## Finding the strain along [001] under uniaxial stress that gives Mg3BN3 (P4/mmm) a chosen band gap

Calculations with HSE06, run in VASP, can tell us at which strain along [001] under uniaxial stress the band gap of Mg3BN3 (P4/mmm) comes to 1.41 eV, within a tolerance of 0.01 eV. Only the following settings can be computed: 0, +0.5, +1 and +1.5 %.

The first run, at 0 %, gives 1.33 eV. The first run already used a setting at one end of the available range, and its result came out too low. That leaves only settings on one side to try, so the next run uses +1 %. It gives 1.43 eV. With the target caught between 0 % and +1 %, a run at +0.5 % comes next. The result is 1.38 eV. The target of 1.41 eV lies between the results for +0.5 % and +1 %, two neighbouring settings, but neither of them comes within the tolerance. The closer of the two is +1 %, with 1.43 eV. A straight line drawn between the two results would reach the target at about +0.80 %.